# Finding the biaxial strain in the (001) plane that gives ZrHfSn2S8 (C2/m) the mean nearest-neighbour distance we want

Our task is to find the biaxial strain in the (001) plane at which ZrHfSn2S8 (C2/m) has a mean nearest-neighbour distance of 2.547 Å, within 0.001 Å. We shall do this by running PBEsol calculations in VASP 6.6.1. Only the following settings are available for the runs: -2.4, -1.2, 0, +1.2 and +2.4 %.

Our first calculation is at 0 %. The result is 2.541 Å.

At the moment the value is too low. It helps to recall that stretching a crystal usually moves its atoms apart. Following this, we choose +2.4 %, and the result is 2.554 Å.

Fitting a straight line to the last two runs puts the target at about +1.1 %. Running at the nearest available setting, +1.2 %, we obtain 2.547 Å.

This lies within the tolerance, so the search is finished after three runs.

To sum up, the following table gathers the runs described so far, listed in the order in which they were done.

```
strain (%)  mean nearest-neighbour distance (Å)
0                                         2.541
2.4                                       2.554
1.2                                       2.547
```